# Results of the formation energy search over crystals that contain indium

The question was which of 10 crystals that contain indium has a formation energy of -1.6950 eV/atom, within 0.0600 eV/atom. I calculated the formation energy one candidate at a time with RPBE in GPAW 26.7.0. Each candidate's mean atomic mass was known in advance:

```
candidate    structure  mean atomic mass (u)
InAuPd3Sn         P3m1                 125.0
AlIn3O6             R3                  46.7
ScInN2            R-3m                  46.9
AlInO3             R3c                  38.0
Al3InO6             R3                  29.2
InP        zinc blende                  72.9
YInN2             R-3m                  57.9
YInN2             P3m1                  57.9
AlGaIn2O6        P-6m2                  42.2
ScInN2            P3m1                  46.9
```

For crystals that contain indium, previous results suggest that the mean atomic mass and the formation energy mostly rise together. Candidates with a higher mean atomic mass should therefore have a higher formation energy, and I chose on that basis. Starting with ScInN2 (R-3m), I got a formation energy of -0.5967 eV/atom. The value was above the target. Going to a lower mean atomic mass meant Al3InO6, at 29.2 u, which gave -2.3511 eV/atom. Going by a straight line through the last two results, a mean atomic mass of about 35.8 u should hit the target. That made AlInO3, with 38.0 u, the next choice, and it gave -2.0080 eV/atom. The last two results, joined by a straight line, point to a mean atomic mass of about 46.0 u. Among those left, AlIn3O6 is closest with 46.7 u. Its result was -1.6786 eV/atom. That puts it within the tolerance, so I stopped the search with this crystal.